For YNi2B2C (I4/mmm), the question is which pressure brings the density to 6.263 g/cm³, within 0.020 g/cm³. Runs with PBE in GPAW settle it. Only a discrete set of settings can be examined here, namely 0, 5, 10 and 15 GPa.

We begin at 0 GPa and obtain 6.104 g/cm³. It helps here to recall that pressure raises the density. The value obtained so far is too low, so the next run uses 10 GPa, on the side this indicates, and yields 6.409 g/cm³.

A straight line through the last two points meets the target at about 5.2 GPa. The nearest available setting, 5 GPa, yields 6.263 g/cm³. With this result inside the tolerance, the search is complete. It took three runs.

Taken together, the runs just described form the sequence shown in the table below.

| pressure (GPa) | density (g/cm³) |
|---|---|
| 0 | 6.104 |
| 10 | 6.409 |
| 5 | 6.263 |